At which pressure does the minimum direct gap of BaSrZr2O6 (P4/mmm) come to 3.927 eV, within 0.004 eV? This is determined by calculations with r2SCAN in GPAW. No settings other than 0, 1.5, 3, 4.5 and 6 GPa can be run.

Run 1 at 0 GPa: 3.880 eV. Setting 1.5 GPa was chosen next. The first run, at the end of the available range, had given a value below the target, which leaves only settings on one side. The run with 1.5 GPa gives 3.903 eV. Fitting a straight line to the last two results puts the target near 3.1 GPa. A run at 3 GPa, the nearest available setting, yields 3.925 eV. This meets the target: at 3 GPa the value is 3.925 eV, after three runs.